Task: find which of 11 single layers that contain sulfur has an effective hole mass of 0.277 mₑ, within 0.020 mₑ. The effective hole mass is calculated for one candidate at a time, with PBE+D3(BJ) in VASP 6.6.1. Minimum direct gap for each candidate, known from earlier calculations:

```
candidate    minimum direct gap (eV)
Sn5SeS9                         1.15
ZrHf2Ti2S10                     0.95
Pt2Sn2SeS7                      1.83
Mo2Se3S                         1.57
W2MoTeS5                        1.74
ZrHf3S8                         1.14
WMo2Se2S4                       1.72
Bi2S2O                          0.96
Pt3SnS8                         1.70
GeSn3Se4S4                      0.57
W3Se2S4                         1.86
```

In earlier results for single layers that contain sulfur, minimum direct gap and effective hole mass mostly rise together. A larger minimum direct gap points to a larger effective hole mass. The next candidate is picked on that basis.

First candidate: ZrHf2Ti2S10. Its effective hole mass is 0.212 mₑ. Too low, so we look for a larger minimum direct gap. ZrHf3S8 has 1.14 eV. It gives 0.255 mₑ. A straight line through the last two results puts the target at a minimum direct gap of about 1.24 eV. Of those left, Sn5SeS9 comes nearest (1.15 eV). It gives 0.445 mₑ. The search ends here without a match. The expected minimum direct gap lies between 1.14 eV and 1.15 eV. This follows from the data collected and the rule used to pick candidates. The untried candidates all lie outside this range. ZrHf3S8 came closest, with 0.255 mₑ.